# Locating the biaxial strain in the (0001) plane at which HfW3C2 (P6_3/mmc) attains a given volume per atom

We seek the biaxial strain in the (0001) plane at which the volume per atom of HfW3C2 (P6_3/mmc) equals 12.98 Å³ to within 0.03 Å³. The calculations use PBEsol as implemented in VASP 6.6.1. Runs are limited to -2, -1, 0, +1 and +2 %, and no intermediate settings are available.

We begin at 0 %, which gives 13.17 Å³. So far the value is too high. It is known that stretching a crystal usually gives it more volume. The search therefore moves to -2 %, which gives 12.89 Å³. A linear estimate from the last two results places the target near -1.4 %. We therefore run at -1 %, the closest available setting, and obtain 13.04 Å³. None of the available settings gives a result within the tolerance of the target value. The target, 12.98 Å³, lies between the results for -2 % and -1 %, which are adjacent settings. The closest result is 13.04 Å³, for -1 %, and a straight line between the two results meets the target at about -1.4 %.